Selecting from crystals that contain selenium by maximum zone-centre phonon frequency without LO shift

The question here is which of 14 crystals that contain selenium has a maximum zone-centre phonon frequency without LO shift of 990.9 cm⁻¹, within 9.0 cm⁻¹. The maximum zone-centre phonon frequency without LO shift is calculated one candidate at a time with PET-OMAD-S in UPET 0.3.1.

The table below gives the volume per atom of the candidates, as obtained in earlier calculations.

| candidate | volume per atom (Å³) |
|---|---|
| BaTaSe2 (P-6m2) | 26.205 |
| ZnCu2SiSe4 (I-42m) | 20.731 |
| FeSeS (Pmn2_1) | 14.409 |
| Li2Cu2TeSe (P4mm) | 17.023 |
| Mg7HgTe2Se6 (Amm2) | 28.116 |
| ZrPtSn2Se8 (C2/m) | 24.882 |
| MgHg3Se2S2 (Cm) | 26.278 |
| CsLiSe (P4/nmm) | 27.917 |
| Mg2Pb2Te3Se (Fmm2) | 37.483 |
| RbLuSe2 (R-3m) | 28.710 |
| K2Cu2TeSe (P4mm) | 24.179 |
| ZnCd4Te3Se2 (Imm2) | 30.461 |
| Hf4SeS7 (R3m) | 22.380 |
| ReSeO6 (P6/mmm) | 14.165 |

In earlier results for crystals that contain selenium, crystals with a larger volume per atom were mostly found to have a lower maximum zone-centre phonon frequency without LO shift. This is taken into account when selecting the next candidate.

We start with Mg7HgTe2Se6, which gives 298.5 cm⁻¹. This is too low, so a crystal with a smaller volume per atom is next: ReSeO6, whose volume per atom is 14.165 Å³. It gives 989.6 cm⁻¹. The search is complete after two runs, with this crystal as the result.